For Ru (hcp), the share of Ru replaced by Pt is sought at which the volume per atom comes to 14.9 Å³ (within 0.1 Å³). The runs use PBEsol in VASP. Runs are possible only at the following settings: 0, 25, 50, 75 and 100 %.

At 75 % the first run gives 14.6 Å³. The value is below the target, but one run cannot show the direction. At 100 % the result is 15.1 Å³. The search ends without a match. Between 75 % and 100 % the result passes through 14.9 Å³, but neither run falls within the tolerance. 100 % comes closest with 15.1 Å³, and a straight line between the two results suggests about 90 %.